**Finding a target maximum zone-centre phonon frequency without LO shift among crystals of three elements**

Here is how I searched the 10 crystals of three elements for one with a maximum zone-centre phonon frequency without LO shift of 485.03 cm⁻¹, to within 30.00 cm⁻¹. Each maximum zone-centre phonon frequency without LO shift was calculated separately with SevenNet-0+D3(BJ) in SevenNet 0.13.0. The mean atomic mass was known beforehand for all candidates, and I have listed it in the table below.

```json
[
  {"candidate": "SrPbF4", "structure": "P4/nmm", "mean atomic mass (u)": 61.8},
  {"candidate": "Ag2Si2O5", "structure": "P2", "mean atomic mass (u)": 39.1},
  {"candidate": "Ge3CO8", "structure": "C2", "mean atomic mass (u)": 29.8},
  {"candidate": "Bi3SbSe6", "structure": "R3m", "mean atomic mass (u)": 122.3},
  {"candidate": "NaNbS3", "structure": "R3c", "mean atomic mass (u)": 42.4},
  {"candidate": "SiCO4", "structure": "F222", "mean atomic mass (u)": 17.3},
  {"candidate": "KNbO3", "structure": "cubic perovskite", "mean atomic mass (u)": 36.0},
  {"candidate": "LiBiO2", "structure": "I4_1/amd", "mean atomic mass (u)": 62.0},
  {"candidate": "In6Se5S", "structure": "Cm", "mean atomic mass (u)": 93.0},
  {"candidate": "In2SeS", "structure": "P-6m2", "mean atomic mass (u)": 85.2}
]
```

Among crystals of three elements, a higher mean atomic mass has mostly gone with a lower maximum zone-centre phonon frequency without LO shift in earlier results, which helped decide which candidate to try. The search began with LiBiO2, at 317.28 cm⁻¹. This was too low, which called for a lower mean atomic mass. I chose NaNbS3 at 42.4 u, and the result was 467.07 cm⁻¹. This is therefore the crystal the search was meant to find, reached after two runs.